## Crystals of space group R-3: locating a crystal with a prescribed minimum direct gap

From 14 crystals of space group R-3, a crystal with a minimum direct gap of 6.561 eV, within 0.300 eV, was sought. Each candidate was calculated individually with GLLB-SC in GPAW. These calculations were performed on structures previously relaxed with r2SCAN.

The table below lists the mean atomic mass, known in advance for each candidate.

| candidate | mean atomic mass (u) |
|---|---|
| NaNbO3 | 33 |
| BaSnO3 | 61 |
| CaSnO3 | 41 |
| MgSnSe3 | 76 |
| SnPbO3 | 75 |
| MgSiSe3 | 58 |
| C | 12 |
| GaInO3 | 47 |
| MgHfSe3 | 88 |
| NaAsF6 | 26 |
| KTaO3 | 54 |
| RbAsF6 | 34 |
| Sr6Li2SbAsO12 | 42 |
| MgSiO3 | 20 |

Among crystals of space group R-3, earlier results showed that the minimum direct gap was mostly smaller where the mean atomic mass was higher, and candidates were chosen accordingly.

1. The initial candidate, GaInO3, gave a minimum direct gap of 3.845 eV.
2. As the last result was too low, the search moved to a lower mean atomic mass and took NaAsF6 (26 u), giving 9.709 eV.
3. Fitting a straight line to the last two points gave a mean atomic mass of roughly 37 u for the target. The candidate nearest to this, RbAsF6 (34 u), gave 9.514 eV.
4. Since the value exceeded the target, the next candidate had a higher mean atomic mass. This was Sr6Li2SbAsO12 (42 u), which gave 6.407 eV.

With this result, the crystal that was looked for had been found.